Finding the biaxial strain in the (100) plane that gives ZrHf3O8 (I-42m) the wanted volume per atom

I am searching for the biaxial strain in the (100) plane that brings the volume per atom of ZrHf3O8 (I-42m) to 10.857 Å³, within 0.040 Å³. Each run is a PBE calculation in VASP. For this, I am restricted to runs at -2.4, -1.2, 0, +1.2 and +2.4 %.

Run 1 at 0 %: 11.305 Å³. The current value is too high, and stretching a crystal usually gives it more volume. That points me to -2.4 %, which came out at 10.870 Å³. That matches 10.857 Å³ within tolerance. Done.